The target is a band gap of 0.63 eV for PtPI (single layer), within 0.01 eV. The setting to vary is biaxial strain in its plane. Each run uses r2SCAN in GPAW. The settings at which a calculation may be performed are restricted to 0, +1, +2 and +4 %.

At 0 %, the first run yields 0.69 eV. The first run used a setting at one end of the range. Its result was too high. Only settings on one side remain. The next run uses +2 %. It gives 0.57 eV. A linear estimate puts the target near +1.0 %. The nearest setting available is +1 %. There the result is 0.63 eV. The target is met within the tolerance. That ends the search after three runs.